### Searching crystals of space group I4_1/amd for a target formation energy

We now ask which of 16 crystals of space group I4_1/amd has a formation energy of -1.258 eV/atom, within 0.100 eV/atom, calculating the formation energy for one candidate at a time with MACE-MPA-0 in MACE.

The following table summarises the mean nearest-neighbour distance for all candidates, as obtained in earlier calculations.

\begin{tabular}{lr}
\hline
candidate & mean nearest-neighbour distance (Å) \\
\hline
Sc2N & 2.227 \\
ScAlAs2 & 2.597 \\
SnO2 & 2.078 \\
MoB & 2.092 \\
NbMo & 2.793 \\
ScInN2 & 2.251 \\
SrCu2O2 & 1.978 \\
MgCuO2 & 2.038 \\
ScAlN2 & 2.044 \\
TaB2 & 1.997 \\
Al2Ir & 2.598 \\
TiO2 & 1.958 \\
TaNbN2 & 2.187 \\
HfNbO4 & 2.190 \\
CoPdSi4 & 2.360 \\
ScGaN2 & 2.088 \\
\hline
\end{tabular}

Within crystals of space group I4_1/amd, earlier results show that a higher formation energy is mostly found together with a larger mean nearest-neighbour distance, and we let this guide the choice.

The search opens with SnO2, whose calculated formation energy is -1.750 eV/atom. As the last result is too low, we pick Sc2N, whose mean nearest-neighbour distance of 2.227 Å is larger, and find -1.306 eV/atom. Since this is within the tolerance of the target, this crystal is the one we were looking for.